# Locating the biaxial strain in the (0001) plane at which Si7Ge (R3m) attains a given density

For Si7Ge (R3m), the biaxial strain in the (0001) plane is sought at which the density equals 2.72 g/cm³ to within 0.01 g/cm³. The calculations employ CHGNet 0.3.0 and were run in the chgnet package. Calculations can be carried out only at the following settings: -2, -1, 0, +1 and +2 %.

The initial run was made at 0 % and produced 2.69 g/cm³. It is established that stretching a crystal usually lowers its density. Given that the value so far is too low, the next setting to examine is -1 %, and its result is 2.72 g/cm³. This value agrees with the target of 2.72 g/cm³ within the tolerance, and the search ends here.